# Search over strain along [111] under uniaxial stress for a target mean nearest-neighbour distance in Si3SnC4 (P-43m)

Goal: find the strain along [111] under uniaxial stress at which Si3SnC4 (P-43m) has a mean nearest-neighbour distance of 1.8996 Å within 0.0020 Å, using LDA calculations in the unnamed plane-wave code. At settings other than -3.6, -2.4, -1.2 and 0 %, no runs can be done.

At 0 %, the first run gives 1.9252 Å. It is known that stretching a crystal usually moves its atoms apart. With the current value too high, that points to -2.4 %, and the run there gives 1.9000 Å. The target of 1.8996 Å is met within the tolerance, and the search is complete after two runs.